Question: at which pressure does the density of TiCoSb (half-Heusler) reach 7.57 g/cm³, within 0.01 g/cm³? Answered by calculations with r2SCAN in VASP 6.6.1. Available settings for the runs: 0, 2, 4 and 6 GPa. No other values can be run.

Run 1, at 6 GPa, gives 7.84 g/cm³. The value is too high. Pressure raises the density, so the search moves to 4 GPa, which gives 7.75 g/cm³. From a linear estimate through the last two points, the target lies at about 0.0 GPa. The nearest setting available is 0 GPa, which gives 7.57 g/cm³. The target was 7.57 g/cm³, and this result is within tolerance. Done.